## A target lattice parameter c among crystals of the WC type

For 15 crystals of the WC type, the lattice parameter c is calculated with PBE in ABINIT, candidate by candidate, until one reaches 4.50 Å within 0.09 Å.

For all candidates, the mean atomic mass is known beforehand:

```
candidate  mean atomic mass (u)
ZrTi                      69.55
GaN                       41.87
WSi                      105.96
TaC                       96.48
InN                       64.41
PtRu                     148.07
InSb                     118.29
AlAg                      67.43
MgPt                     109.69
AlN                       20.49
HfS                      105.28
TaCu                     122.25
LiPt                     101.01
GaSb                      95.74
NbN                       53.46
```

In crystals of the WC type, the lattice parameter c is mostly larger when the mean atomic mass is higher, as earlier results show. The search uses this trend to pick candidates. First calculated is GaSb. Its lattice parameter c comes out as 5.06 Å. To lower the result, the search moves to a lower mean atomic mass, choosing AlAg (67.43 u). Its result is 4.45 Å. With this value inside the tolerance, the crystal is the one sought, and the workflow finishes after two runs.